Search among 15 films that contain bismuth for a minimum direct gap of 0.8 eV, within 0.1 eV. Each candidate is calculated separately with PBEsol, using GPAW 26.7.0.

Earlier calculations give the mean nearest-neighbour distance for each candidate, as listed below.

| candidate | crystal structure | film | mean nearest-neighbour distance (Å) |
|---|---|---|---|
| TaBiO4(110) | I4_1/amd | 10.5 Å | 1.9218 |
| Bi2TeO2(101) | – | 8 Å, Bi at the surface | 2.3498 |
| AgBi2S3Cl(010) | P2_1/m | 9.9 Å | 2.5510 |
| CuBiS2(010) | Pnma | 3.9 Å | 2.2777 |
| NbVBi2O8(100) | I-4m2 | 7.4 Å | 1.8487 |
| TlBiCl4(010) | Cmmm | 15.2 Å | 2.7612 |
| NaBiS2(010) | Fdd2 | 8.7 Å | 2.6701 |
| Al2BiAs(11-20) | R3m | 4.2 Å | 2.4907 |
| CsBiBrF5(11-20) | – | 8 Å, Br at the surface | 2.2201 |
| AgBiS2(11-20) | R-3m | 4.1 Å | 2.3867 |
| TlBiTeSe(11-20) | R3m | 4.4 Å | 2.8174 |
| BaLiBi(11-20) | P-6m2 | 9.7 Å | 2.9526 |
| BiAsTeO2(101) | – | 8 Å, As at the surface | 2.1907 |
| In2BiP(11-20) | R3m | 4.4 Å | 2.5922 |
| BaNaBi(10-10) | P-62m | 14.8 Å | 3.3330 |

Within films that contain bismuth, earlier results show that candidates with a larger mean nearest-neighbour distance mostly have a smaller minimum direct gap. The next candidate is chosen accordingly. The search begins with BaLiBi(11-20), which gives 0.2 eV. To raise the result, NaBiS2(010) is taken next, with a smaller mean nearest-neighbour distance of 2.6701 Å. It gives 0.9 eV. This crystal meets the target 0.8 eV within the tolerance, so it is the one sought. The search ends after two runs.